# Strain along [11-20] under uniaxial stress needed for a given density in NbSiC2 (P3m1)

At which strain along [11-20] under uniaxial stress does the density of NbSiC2 (P3m1) reach 4.934 g/cm³, within 0.005 g/cm³? Calculations with PBEsol in Quantum ESPRESSO answer this. Calculations can be done for -2, -1, 0, +1 and +2 % and for no other setting.

At 0 %, the first run yields 4.985 g/cm³. So far the result is too high. Since stretching a crystal usually lowers its density, the next run uses +1 %. The result is 4.961 g/cm³. By a linear estimate, the target lies at about +2.1 %. The next run is at +2 %, the nearest available setting. It yields 4.937 g/cm³. This falls within the tolerance of the target value, 4.934 g/cm³. The search ends after three runs.